Out of 10 crystals of space group I4/mcm that contain oxygen, one with a lattice parameter c of 8.36 Å is wanted, within 0.04 Å. The lattice parameter c of each candidate is calculated separately, with PBE in GPAW.

For each candidate, the mean atomic mass is already known and is given in the following table.

| candidate | mean atomic mass (u) |
|---|---|
| CaMnO3 | 28.60 |
| SrTiO3 | 36.70 |
| SrZrO3 | 45.37 |
| LuAlO3 | 49.99 |
| YAlO3 | 32.78 |
| LuScO3 | 53.58 |
| PbZrO3 | 69.28 |
| SrHfO3 | 62.82 |
| CaSnO3 | 41.36 |
| SrCu2B2O6 | 30.21 |

Earlier results for crystals of space group I4/mcm that contain oxygen show that those with a higher mean atomic mass mostly have a larger lattice parameter c. This guides the choice of candidates.

1. The search begins with SrCu2B2O6. Its lattice parameter c is 6.87 Å.
2. That is too low. A candidate with a higher mean atomic mass is needed, so PbZrO3 (69.28 u) comes next and gives 8.41 Å.
3. This is too high, so the next candidate has a lower mean atomic mass: SrHfO3, whose mean atomic mass is 62.82 u. It gives 8.36 Å.

This is the crystal the search was looking for.